In this protocol the share of Si replaced by Ge is varied until the volume per atom of W2MoSi6 (C222), calculated with r2SCAN+D3(BJ)-ATM in the unnamed plane-wave code, matches 13.227 Å³ within 0.090 Å³. The setup permits computations at 0, 33.3, 50, 83.3 and 100 %, and no further settings are included in the series.

We begin at 33.3 %, where the calculation yields 13.763 Å³. Because the value is too high and the direction of the change is not yet known, a second calculation is carried out at 83.3 %, giving 14.625 Å³.

Drawing a straight line through the two most recent results, we estimate that the target is reached near 2 %. We therefore run at 0 %, the closest available setting, and obtain 13.205 Å³. The result therefore agrees with the target of 13.227 Å³ within the tolerance, and no further runs are needed.